The aim is to find the share of Pt replaced by Ag at which the density of Pt (fcc) reaches 10.2 g/cm³ within 0.5 g/cm³. Each run uses PET-MAD-S 1.6 in UPET. Only the settings 0, 25, 50, 75 and 100 % are available for calculation.

A first calculation at 0 % gives 21.0 g/cm³. A value that is too high at the end of the range leaves only one direction open. This was the case for the first run. The next run used 25 %. The calculation gave 18.4 g/cm³.

A larger step in the same direction is needed. The run at 50 % gives 15.5 g/cm³. From a straight line through the last two results, the target lies at about 96 %. The next run is at 100 % and gives 10.3 g/cm³. This is within the tolerance. The search is complete.